**A search over crystals that contain nitrogen for a chosen value of density**

The question is which of 11 crystals that contain nitrogen reaches a density of 10.306 g/cm³, within 0.400 g/cm³. We answer it by calculating one candidate after the other with r2SCAN in GPAW.

The following table gives the mean atomic mass of all candidates, known before the search begins.

```
candidate   structure  mean atomic mass (u)
Hf5CN4           I4/m                 96.05
HfRu5N6         P-6m2                 63.99
ScInN2         P4/mmm                 46.95
RbN3             R-3m                 31.87
NaNO3            R-3c                 17.00
WMoN2            Pmm2                 76.95
Au4Br2N3Cl         C2                102.52
ZrHfN2           P3m1                 74.43
Sr4MgZnN4        Cmmm                 49.62
Nb2Cr2CN         P4mm                 52.64
YSc2N3         I4/mmm                 36.81
```

A useful guide comes from earlier results for crystals that contain nitrogen. Those with a higher mean atomic mass mostly have a higher density, so we pick candidates with this in mind.

Starting with ScInN2, we obtain 6.466 g/cm³.

Too low, then, and so the next candidate should have a higher mean atomic mass. We take ZrHfN2 (74.43 u) and find 10.450 g/cm³.

That is close enough to the target of 10.306 g/cm³, so this crystal is our answer.